The target is a change in volume per atom of 5.737 %, with a tolerance of 0.200 %, and the candidates are 14 mercury-doped crystals. Their change in volume per atom is calculated individually with PET-OMat-S in UPET. The distance to the site's neighbours of each candidate is known from earlier calculations and is listed in the following table.

<table>
<tr><th>candidate</th><th>crystal structure</th><th>defect</th><th>mean distance to neighbours (Å)</th></tr>
<tr><td>MgAl2O4</td><td>R3m</td><td>Hg-doped, cell of 28 atoms</td><td>2.179</td></tr>
<tr><td>GaAlAs2</td><td>R3m</td><td>Hg-doped, cell of 28 atoms</td><td>2.634</td></tr>
<tr><td>AlGaIn2N4</td><td>I-4</td><td>Hg-doped, cell of 32 atoms</td><td>2.272</td></tr>
<tr><td>Na4LiF5</td><td>R-3m</td><td>Hg-doped, cell of 30 atoms</td><td>2.563</td></tr>
<tr><td>MgCu2GeTe4</td><td>I-42m</td><td>Hg-doped, cell of 40 atoms</td><td>2.860</td></tr>
<tr><td>InPt5As</td><td>P4/mmm</td><td>Hg-doped, cell of 28 atoms</td><td>2.899</td></tr>
<tr><td>GeB12C2</td><td>Cm</td><td>Hg-doped, cell of 30 atoms</td><td>2.338</td></tr>
<tr><td>BAs</td><td>zinc blende</td><td>Hg-doped, cell of 32 atoms</td><td>2.459</td></tr>
<tr><td>AlGaCu2Se4</td><td>I-4</td><td>Hg-doped, cell of 32 atoms</td><td>2.681</td></tr>
<tr><td>AlGaO3</td><td>R-3</td><td>Hg-doped, cell of 40 atoms</td><td>2.342</td></tr>
<tr><td>AlGaIn2O6</td><td>R3</td><td>Hg-doped, cell of 40 atoms</td><td>2.344</td></tr>
<tr><td>CdS</td><td>wurtzite</td><td>Hg-doped, cell of 36 atoms</td><td>2.596</td></tr>
<tr><td>NaI</td><td>I4/mmm</td><td>Hg-doped, −1.2% biaxial strain in the (001) plane, cell of 32 atoms</td><td>3.349</td></tr>
<tr><td>CuInS2</td><td>I-42d</td><td>Hg-doped, cell of 32 atoms</td><td>2.573</td></tr>
</table>

The selection relies on a trend found earlier for mercury-doped crystals: a larger distance to the site's neighbours mostly accompanies a smaller change in volume per atom. The first candidate is Hg-doped AlGaCu2Se4, whose change in volume per atom comes out as 2.907 %. Being below the target, the result points to a crystal with a smaller distance to the site's neighbours. For Hg-doped AlGaIn2N4, with 2.272 Å, the calculation gives 2.730 %. Against the expected tendency, Hg-doped AlGaIn2N4 lies further from the target than the previous candidate. The distance to the site's neighbours is thus not the only factor, and the search goes on. Being below the target, the result points to a crystal with a smaller distance to the site's neighbours. For Hg-doped MgAl2O4, with 2.179 Å, the calculation gives 5.823 %. This is the crystal that was looked for, and the search stops here.